### Determination of the strain along [11-20] under uniaxial stress at which YCo5 (P6/mmm) attains a prescribed volume per atom

The strain along [11-20] under uniaxial stress at which the volume per atom of YCo5 (P6/mmm) attains 13.116 Å³, to within 0.009 Å³, is to be determined. For this purpose, calculations are carried out with PBEsol using VASP. The settings open to calculation are restricted to -2, -1, 0, +1 and +2 %.

The search is begun at 0 %, where 13.098 Å³ is obtained.

Because the current result is too low and stretching a crystal usually gives it more volume, the search proceeds to +1 %. The value found there is 13.143 Å³.

The target of 13.116 Å³ lies between the results for the neighbouring settings 0 % and +1 %, but neither result falls within the tolerance. The closest is obtained at 0 %, with 13.098 Å³. A linear interpolation between the two results reaches the target at about +0.4 %.